The question here is which share of Si replaced by Sn gives Si3Ge3N8 (Pm) a lattice parameter b of 3.071 Å, within 0.010 Å. I calculated it with PBEsol in VASP 6.6.1. Runs are possible at 0, 33.3, 66.7 and 100 % and at no other settings.

First run: 66.7 %, result 3.154 Å.

The result is too high. I made a second run at 100 % to find the direction, and it gives 3.247 Å.

From a linear estimate over the last two runs, the target should be near 37 %. The nearest setting I can use is 33.3 %: 3.076 Å.

This lies within the tolerance, which ends the search after three runs.